For RbF (rock salt), the question is which pressure gives a Grüneisen parameter of 1.47, to within 0.01. It is answered with PBEsol calculations in Quantum ESPRESSO. Calculations are restricted to 0, 1, 2 and 3 GPa, with no values in between.

The first run, at 0 GPa, gives 1.67. An extreme setting was tried first and gave too high a value. The remaining options all lie on one side, so 1 GPa comes next: 1.55. The straight line through the two most recent runs meets the target at about 1.7 GPa. At 2 GPa, the nearest setting, the result is 1.47. That is close enough to 1.47, and the search finishes here.